## Exercise: finding a target volume per atom among crystals that contain indium

In this exercise, the volume per atom of 11 crystals that contain indium is calculated one candidate at a time, using r2SCAN in the unnamed plane-wave code, until one comes within 0.800 Å³ of 33.993 Å³.

Each candidate is listed below together with its mean atomic mass, which is known in advance.

\begin{tabular}{lrr}
\hline
candidate & structure & mean atomic mass (u) \\
\hline
GaIn2As3 & Imm2 & 87.35 \\
InAuSn & C2/m & 143.50 \\
In4CuAg & I422 & 105.12 \\
Ga3InSbAs3 & Cm & 83.81 \\
ZnIn2Te4 & I-4 & 115.06 \\
Sc3InN4 & Pmm2 & 38.21 \\
Ga3In2As2N3 & C2 & 63.07 \\
Ti3In & P6\_3/mmc & 64.61 \\
Ga3InN4 & Pm & 47.50 \\
Ga2InBAs4 & P3m1 & 70.60 \\
GaIn3Sb4 & Cm & 112.65 \\
\hline
\end{tabular}

Earlier results for crystals that contain indium show that those with a higher mean atomic mass mostly have a larger volume per atom, and we use this to guide the choice. For Ga3InSbAs3, the first candidate, the calculated volume per atom is 25.607 Å³. The result is below the target, so we move to a crystal with a higher mean atomic mass. We choose ZnIn2Te4 (115.06 u), which gives 34.326 Å³. The target of 33.993 Å³ is met within the tolerance, so this is the crystal we wanted.